Searching films with (0001) faces for a target work function

The question here is which of 12 films with (0001) faces has a work function of 4.563 eV, within 0.040 eV. The work function is calculated with LDA in CP2K 2026.2, one candidate at a time. For each candidate, the mean nearest-neighbour distance from earlier calculations is as follows.

| candidate | crystal structure | film | mean nearest-neighbour distance (Å) |
|---|---|---|---|
| In(0001) | P6_3/mmc | 5.4 Å | 3.2702 |
| Al2In3(0001) | – | 14 Å, Al at the surface | 3.0187 |
| Cu2Sn3(0001) | P6_3/mmc | 18.8 Å | 2.5993 |
| In3Bi2(0001) | – | 14 Å, Bi at the surface | 3.2834 |
| Sc(0001) | hcp | 10.2 Å | 3.0664 |
| Ni3Sn(0001) | P6_3/mmc | 8.4 Å | 2.4740 |
| Sb(0001) | R-3m | 18.4 Å | 2.9016 |
| Al(0001) | P6_3/mmc | 7.1 Å | 2.7898 |
| SnSb(0001) | – | 7 Å, Sn at the surface | 2.8396 |
| Y(0001) | hcp | 8.4 Å | 3.3875 |
| Zr(0001) | hcp | 10.2 Å | 3.0089 |
| In3Sn2(0001) | – | 14 Å, Sn at the surface | 3.1806 |

Among films with (0001) faces, a larger mean nearest-neighbour distance has mostly gone with a smaller work function in earlier results. We use this to pick the next candidate.

The first candidate is Sb(0001), whose work function comes out at 4.472 eV. The value lies below the target. The next candidate, SnSb(0001), has a smaller mean nearest-neighbour distance of 2.8396 Å and yields 4.586 eV. This crystal meets the target of 4.563 eV, and the search stops after two runs.